We search 13 films with (010) faces for one whose minimum direct gap equals 3.073 eV within 0.100 eV. Each candidate in turn gets a calculation with PBEsol in VASP 6.6.1. Earlier calculations provide the following values of the mean nearest-neighbour distance for the candidates.

```
candidate,crystal structure,film,mean nearest-neighbour distance (Å)
Ag2Te(010),P2_1/c,6.6 Å,2.712
GaIn3N4(010),Cm,6.9 Å,2.001
La2MgTiO6(010),P2_1/c,11.1 Å,2.024
Sc2Ge2Te3Se2(010),Cm,8.5 Å,2.679
Al2GaInSb2P2(010),Cm,10.4 Å,2.456
AlInAsP(010),Pm,10.2 Å,2.432
Tl2BiSbSe4(010),C2/m,8.4 Å,2.774
CaCdS2O8(010),Amm2,10.4 Å,1.621
NbAlO4(010),P2_12_12,9.9 Å,1.861
InI(010),Cmcm,6.2 Å,3.184
Li2TaNbO6(010),Amm2,9.8 Å,1.884
Li2TiO3(010),C2/c,8.6 Å,1.896
In3SbP2(010),Imm2,12.9 Å,2.583
```

The choice follows a trend from earlier results for films with (010) faces: those with a larger mean nearest-neighbour distance mostly have a smaller minimum direct gap.

1. Starting with CaCdS2O8(010), we find a minimum direct gap of 3.696 eV.
2. Since the value is too high, we choose Li2TaNbO6(010), with a larger mean nearest-neighbour distance of 1.884 Å. The calculation gives 3.075 eV.

This crystal is therefore the one the search looks for.